Among 11 crystals that contain hafnium, which one reaches a formation energy of −3.65 eV/atom, within 0.10 eV/atom? Candidates are calculated one by one with r2SCAN in the unnamed code. Here is the volume per atom for each candidate, taken from earlier calculations:

```
candidate	structure	volume per atom (Å³)
Zr3HfO8	P4/mmm	10.935
ZrHfPd6	P4/mmm	15.879
ZrHf2SnS8	I-42m	20.841
HfNbSi2	Immm	16.567
ZrHfSi4	P-1	16.468
SrHfAl2O6	P4/mmm	9.958
Hf3TiO8	I-42m	10.894
HfTaN	P4/nmm	14.432
Hf3CN2	Cmmm	11.885
HfTaAl4	F-43m	16.279
HfSnO4	Cmmm	12.353
```

Earlier results for crystals that contain hafnium show that those with a larger volume per atom mostly have a higher formation energy, which helps guide the choice. For ZrHfSi4, the first candidate, the calculation gives −0.61 eV/atom. With the last result too high, Hf3TiO8 follows (volume per atom 10.894 Å³, which is smaller), and it gives −3.65 eV/atom. Close enough: this is the crystal that was wanted.